Ta3VO10 (Pm): strain along [010] under uniaxial stress needed for a given volume per atom

For Ta3VO10 (Pm), the question is which strain along [010] under uniaxial stress gives a volume per atom of 13.70 Å³ within 0.01 Å³. Each run is a PET-OMat-S calculation in UPET. The entries for this crystal cover -3, -2, -1 and 0 % and no other settings.

Starting at -3 %, the run gives 13.59 Å³.

The value so far is too low. Since stretching a crystal usually gives it more volume, the next run uses -1 %, which gives 13.70 Å³.

The result lies within the tolerance, and the search stops here.